We have 10 crystals of space group Pmmm that contain silicon and want one with a density of states near the Fermi level of 0.537 states/eV per atom, give or take 0.004 states/eV per atom. The density of states near the Fermi level is obtained from PBE calculations in SIESTA, for one candidate after another. The crystal structures had been relaxed beforehand with a different method, PBEsol. As a guide, the following table lists the mean atomic mass of each candidate, which is known beforehand.

| candidate | mean atomic mass (u) |
|---|---|
| Ti3NbSi4 | 43.6 |
| Ti3VSi4 | 38.4 |
| ZrHfV2Si4 | 60.5 |
| ZrTi2TaSi4 | 60.0 |
| ZrHf2NbSi4 | 81.7 |
| ZrHfTa2Si4 | 93.0 |
| ZrNbSi2 | 60.1 |
| TiPtSi2 | 74.8 |
| ZrHfNb2Si4 | 71.0 |
| ZrTi3Si4 | 43.4 |

Earlier results for crystals of space group Pmmm that contain silicon show that those with a higher mean atomic mass mostly have a lower density of states near the Fermi level. This guides the choice of the next candidate.

We calculate Ti3VSi4 first and obtain 0.643 states/eV per atom. Too high. The next candidate, TiPtSi2, has a higher mean atomic mass (74.8 u) and gives 0.539 states/eV per atom. This result is within the tolerance of the target value, so the search stops, having needed two runs.